**The electron affinity across films with (11-20) faces and the choice of a candidate**

We search 14 films with (11-20) faces for a crystal with an electron affinity of 3.595 eV, accepting deviations up to 0.100 eV. Each candidate is calculated separately with PBEsol in the unnamed code.

For each candidate, the band gap is already known from previous calculations, as the table shows.

```
candidate          crystal structure    film  band gap (eV)
CdPb3Te4(11-20)                 R-3m   9.0 Å          0.820
CaZnO2(11-20)                   R-3m   8.0 Å          1.372
ZnCdTe2(11-20)                  P3m1  13.3 Å          1.490
Na3I2Br(11-20)                 P-6m2   6.5 Å          3.526
Pb5Te2Se2S(11-20)                R3m   4.4 Å          1.382
InBSbN(11-20)                    R3m   3.6 Å          1.345
Zn2Cd2TeS3(11-20)               P3m1   8.1 Å          1.532
SrTa2O6(11-20)                 P-31m   5.3 Å          4.396
Zn4CdS5(11-20)                   R3m   7.7 Å          2.201
La3YO6(11-20)                   P3m1   7.7 Å          2.880
MgTe(11-20)                NiAs type   6.3 Å          0.996
ZnCdO2(11-20)                   P3m1   6.8 Å          0.912
In3AsP2(11-20)                  P3m1  10.5 Å          0.920
Li2HCl(11-20)                   R-3m   5.0 Å          3.263
```

Since earlier results for films with (11-20) faces show a smaller electron affinity mostly accompanying a larger band gap, this relation serves as a guide in the search.

We begin with Zn2Cd2TeS3(11-20), and the calculation gives 3.910 eV. Because the last result is too high, we move to Zn4CdS5(11-20), whose band gap of 2.201 eV is larger. The calculation yields 3.849 eV. This is too high, so the next candidate should have a larger band gap. We choose La3YO6(11-20), whose band gap is 2.880 eV, and obtain 1.250 eV. In total, three runs were carried out, and the search ends without locating the wanted crystal. From the trend in the results and the guiding rule, its band gap ought to lie between 2.201 eV and 2.880 eV, but the remaining candidates all fall outside this window. The nearest value found belongs to Zn4CdS5(11-20) and amounts to 3.849 eV.